Selecting a crystal by maximum zone-centre phonon frequency without LO shift from among crystals that contain arsenic

Which of the 13 crystals that contain arsenic has a maximum zone-centre phonon frequency without LO shift of 302 cm⁻¹, to within 20 cm⁻¹? The maximum zone-centre phonon frequency without LO shift is calculated for one candidate at a time with PBE+D3(BJ) in VASP 6.6.1. Earlier calculations give the following values of mean nearest-neighbour distance for the candidates.

| candidate | structure | mean nearest-neighbour distance (Å) |
|---|---|---|
| AsI3 | R-3 | 2.8284 |
| Hg2AsBr | R3m | 2.6653 |
| PdAs2 | I4/mmm | 2.7048 |
| NaAsNF | R3m | 2.1085 |
| AlGaSbAs | P3m1 | 2.5138 |
| LiAsI4 | C2/m | 2.8760 |
| ScAsTe2Se | R3m | 2.7774 |
| HfTiAs2Br2 | Pm | 2.5882 |
| TaAsCl8 | P2 | 2.3138 |
| Be2AsI | P3m1 | 2.2506 |
| LiAsBr4 | R-3m | 2.7223 |
| AuBiAsI | R3m | 2.6134 |
| PtAs2 | I4/mmm | 2.7094 |

Among crystals that contain arsenic, a larger mean nearest-neighbour distance has mostly gone with a lower maximum zone-centre phonon frequency without LO shift in earlier results. The search uses this to decide which candidate to try.

For the first candidate, NaAsNF, the result is 560 cm⁻¹.

Since the value is too high, AlGaSbAs is tried next because of its larger mean nearest-neighbour distance of 2.5138 Å. Its result is 327 cm⁻¹.

A linear estimate from the last two results suggests a mean nearest-neighbour distance of roughly 2.5573 Å. The nearest remaining candidate is HfTiAs2Br2, at 2.5882 Å, which yields 292 cm⁻¹.

With this result inside the tolerance, the crystal sought has been found.